The task is to locate the number of layers at which WMoS4 (C2/m) reaches an electron affinity of 4.235 eV, with a tolerance of 0.010 eV. Calculations were done with PBE+D3(BJ) in VASP. Only the following settings can be checked: 1, 2, 3 and 4 layers.

At 2 layers, the starting point, the result is 4.094 eV.

That is too low, and one run does not show which way to go. A second run at 4 layers gives 4.231 eV. The result meets the target (4.235 eV) within tolerance. Search complete.